**Tuning the volume per atom of Ge3Sn (P-4m2) by changing the biaxial strain in the (100) plane**

The task: find the biaxial strain in the (100) plane at which Ge3Sn (P-4m2) has a volume per atom of 27.737 Å³, give or take 0.060 Å³. Calculations with PBE, run in the unnamed code, will answer it. In this tutorial, the only settings we can run are -1, 0, +1 and +2 %.

To begin, a run at +1 % yields 27.333 Å³. So far the value is too low. Since stretching a crystal usually gives it more volume, the next setting should lie on the side this points to, so we try +2 %. It gives 27.740 Å³.

Here the result matches the target of 27.737 Å³ within the tolerance, and the search ends. For a finer answer, interpolation between the runs puts exactly 27.737 Å³ at roughly +1.99 %.